Lattice parameter a of CaO (rock salt) as a function of pressure

At which pressure does the lattice parameter a of CaO (rock salt) reach 4.760 Å, within 0.007 Å? CAM-B3LYP calculations in VASP are used to find out. Runs are available only at 0, 4, 8 and 12 GPa.

At 12 GPa, the starting point, the result is 4.678 Å. The last result is too low. Given that pressure usually shortens the lattice parameters, the search continues with 8 GPa. The result there is 4.717 Å. From the last two runs, a straight line places the target at roughly 3.6 GPa, so the nearest available setting, 4 GPa, is run next and gives 4.761 Å. The result matches the target of 4.760 Å within the tolerance, so the search stops after three runs.

For reference, the runs are listed below in the order performed.

```
pressure (GPa),a (Å)
12,4.678
8,4.717
4,4.761
```